**Matching a required band gap within a set of crystals of space group R3**

Among 13 crystals of space group R3, one is sought whose band gap equals 6.2 eV within 0.1 eV. The candidates are calculated one after the other with G0W0@PBE in VASP. Prior to the calculations, each crystal structure had been relaxed with r2SCAN.

For each candidate, the already known mean atomic mass is listed below.

```
candidate,mean atomic mass (u)
ZnCdGe2O6,41.9
Li2TaNbO6,38.4
AlGa2N3,34.7
YAl2GaO6,30.9
YAl3O6,26.6
HfZn2SnO6,52.4
Na2BiSbO6,47.3
ZnCdSn2O6,51.1
MgHfZnSnO6,48.3
ScAl2GaO6,26.5
ZnCdSi2O6,33.0
Li2HfTeO6,41.6
Zn2GeSnO6,41.8
```

The choice is guided by earlier results for crystals of space group R3: where the mean atomic mass is higher, the band gap mostly takes a smaller value.

The first candidate is Zn2GeSnO6, whose band gap comes out as 3.1 eV.

The value is too low. Taking ScAl2GaO6 next, whose mean atomic mass is 26.5 u and thus lower, gives 6.7 eV.

The last two results, joined by a straight line, point to a mean atomic mass of about 28.6 u. The nearest candidate left is YAl3O6 (26.6 u), which gives 7.3 eV.

The result for YAl3O6 moved away from the target, contrary to the rule of thumb. The mean atomic mass is therefore not all that determines the result. The search continues. As the value exceeds the target, the next candidate should have a higher mean atomic mass. This is ZnCdSi2O6, at 33.0 u, which gives 4.9 eV.

A straight line through the last two results puts the target at a mean atomic mass of about 29.5 u. Of the crystals left, YAl2GaO6 comes nearest, with 30.9 u. It gives 6.3 eV.

This crystal is therefore the one sought, and the search ends.